### Target formation energy: a search among crystals that contain scandium

Which of these 12 crystals that contain scandium has a formation energy of -1.086 eV/atom, to within 0.080 eV/atom? We find out by calculating candidates one after another with PBE in VASP 6.6.1.

For each candidate, the mean nearest-neighbour distance from earlier calculations is listed below.

| candidate | structure | mean nearest-neighbour distance (Å) |
|---|---|---|
| ScNbO4 | Pmc2_1 | 2.0102 |
| Sc2AlInN4 | P3m1 | 2.0387 |
| Li2Sc2Sn | P4/mbm | 2.6392 |
| ScGa2InN4 | Pm | 2.0093 |
| ScGa2As3 | Cm | 2.5179 |
| ScGa2InS6 | P-3m1 | 2.4862 |
| YScFe2O6 | P-3m1 | 1.9908 |
| Sc2Ge2Te5 | Cm | 2.8451 |
| Mg2ScTaS6 | Fm-3m | 2.6092 |
| La3ScAg4 | Im-3m | 3.2403 |
| ScGa2Au | Heusler | 2.8563 |
| ScAuGe | P4_222 | 2.7752 |

For crystals that contain scandium, earlier results point to a trend: the mean nearest-neighbour distance and the formation energy mostly rise together. So a larger mean nearest-neighbour distance suggests a higher formation energy, and we pick accordingly. Our first run is on ScGa2Au, which gives -0.397 eV/atom. Above target, so on to ScGa2As3, where the mean nearest-neighbour distance is smaller (2.5179 Å). It gives -0.462 eV/atom. Since the value is too high, we try Sc2AlInN4, which has a smaller mean nearest-neighbour distance of 2.0387 Å. Result: -1.089 eV/atom. This crystal fits the requirement, which wraps up the search after three runs.